### Selecting one of the crystals of space group P-6 by its band gap

Among 11 crystals of space group P-6, we seek one whose band gap is 1.9 eV, to within 0.2 eV. Each candidate is calculated in turn with HSE06@PBE, using GPAW 26.7.0. It should be mentioned that the crystal structures had been relaxed with PBEsol before these values were calculated.

The mean atomic mass of each candidate is already known and is listed below.

| candidate | mean atomic mass (u) |
|---|---|
| Zr3Si3N8 | 34 |
| Y3AgTeSeS3 | 75 |
| BaSr2Cl6 | 58 |
| LaYCl6 | 55 |
| Ge3Sn3N8 | 49 |
| LiY3TeSeS3 | 64 |
| Si3Sn3N8 | 39 |
| NaY3TeSeS3 | 66 |
| Hf3Ge3N8 | 62 |
| KY3TeSeS3 | 68 |
| Ba3Na3BiP2 | 84 |

Earlier results for crystals of space group P-6 show that those with a higher mean atomic mass mostly have a smaller band gap. This guides the choice of the next candidate. Starting with Si3Sn3N8, we obtain 2.7 eV. Since the value is too high, the next candidate should have a higher mean atomic mass. We choose Ge3Sn3N8 (49 u), which gives 2.0 eV. The result matches the target of 1.9 eV within the tolerance, so this is the crystal we were looking for.